## The pressure that gives Pt (fcc) a chosen volume per atom

At which pressure does the volume per atom of Pt (fcc) reach 15.022 Å³? A deviation of 0.030 Å³ is allowed. The runs use r2SCAN in VASP 6.6.1. The settings at which a calculation may be performed are restricted to 0, 3, 6 and 12 GPa.

A first calculation at 0 GPa gives 15.330 Å³. So far the result was too high. It is known that pressure lowers the volume per atom. That pointed to 6 GPa as the next setting. The run gave 15.015 Å³. This result is within the tolerance. In total the search used two runs.